### Search over biaxial strain in the (001) plane for a set band gap of LiBr (rock salt)

Goal for LiBr (rock salt): find the biaxial strain in the (001) plane that gives a band gap of 4.78 eV, to within 0.01 eV. Runs are done in Quantum ESPRESSO 7.5 at the PBE level. Runs can be done only at -1, 0, +1 and +2 %.

First run at 0 %: 4.91 eV. With the value above target, the next run goes to +2 % to see the trend. It gives 4.78 eV. This meets the target of 4.78 eV. Search ends.